Searching among copper-doped crystals for a target substitution energy

The task is to find, among 14 copper-doped crystals, a crystal whose substitution energy is 2.97 eV, within 0.10 eV. Each candidate is calculated in turn with PET-OMat-S as implemented in UPET 0.3.1.

The table below lists the distance to the site's neighbours of the candidates, as obtained in earlier calculations.

```
candidate,crystal structure,defect,mean distance to neighbours (Å)
PtIr,Pmmn,"Cu-doped, cell of 32 atoms",2.75
V3Pt,Pm-3n,"Cu-doped, cell of 32 atoms",2.65
HgS,wurtzite,"Cu-doped, cell of 36 atoms",2.33
Al6Ag,C2/m,"Cu-doped, cell of 28 atoms",2.81
CdHg2Te3,C2,"Cu-doped, cell of 24 atoms",2.54
Zn6TeS5,P3m1,"Cu-doped, cell of 36 atoms",2.34
NbN,NiAs type,"Cu-doped, cell of 36 atoms",2.31
Ag,fcc,"Cu-doped, cell of 27 atoms",2.89
Sr2NCl,R-3m,"Cu-doped, cell of 28 atoms",2.13
MgPd5P,P4/mmm,"Cu-doped, cell of 28 atoms",2.79
MgZn2O3,P3m1,"Cu-doped, cell of 36 atoms",2.02
AuPd,R-3m,"Cu-doped, cell of 32 atoms",2.81
KPt2Se3,R-3m,"Cu-doped, cell of 24 atoms",2.54
Zn3HgS4,P-4m2,"Cu-doped, +1.2% biaxial strain in the (001) plane, cell of 32 atoms",2.32
```

Earlier results for copper-doped crystals show that those with a larger distance to the site's neighbours mostly have a lower substitution energy. This tendency guides the choice among the candidates.

A first calculation for Cu-doped MgZn2O3 yields 4.92 eV. With the result above the target, we continue with Cu-doped Zn6TeS5, whose distance to the site's neighbours is larger at 2.34 Å. It gives 1.09 eV. A straight line through the last two results puts the target at a distance to the site's neighbours of about 2.18 Å. Of the crystals left, Cu-doped Sr2NCl comes nearest, with 2.13 Å, and gives 2.89 eV. This crystal is therefore the one that was sought, and the search ends after three runs.